**Biaxial strain in its plane required for a target effective hole mass in SiP (single layer)**

The question was at which biaxial strain in its plane the effective hole mass of SiP (single layer) reached 0.904 mₑ, within 0.200 mₑ. It was answered with PBEsol calculations in VASP. Runs were available for -2, -1, 0, +1 and +2 %, and only for these.

The run at −2 % came first and yielded 0.340 mₑ. With the first run at the end of the range and its value too low, only one direction was left to search. The run at −1 % followed and returned 0.349 mₑ. Moving in the same direction, the next run was at 0 %, which gave 0.371 mₑ.

The step had been in the right direction but too short. The next run, at +2 %, went further and gave 1.475 mₑ. A straight line through the last two runs reached the target at about +1.0 %. The nearest available setting was +1 %, which gave 0.485 mₑ. Neither +1 % nor +2 % gave a result within the tolerance, although the target of 0.904 mₑ lay between their results and no available setting lay between them. The closest result was 0.485 mₑ, for +1 %. A straight line between the two results reached the target at about +1.4 %.